Which pressure gives Tl3SbCl6 (Fm-3m) a mean nearest-neighbour distance of 2.9039 Å within 0.0080 Å? Calculations with PBE in Quantum ESPRESSO 7.5 answer this. The accessible settings are limited to 0, 1.5, 3 and 6 GPa.

The first run, at 0 GPa, gives 2.9604 Å. The current value is too high. It is known that pressure usually brings the atoms closer together. Accordingly, 1.5 GPa comes next and yields 2.9094 Å. This meets the target within the tolerance, which ends the search.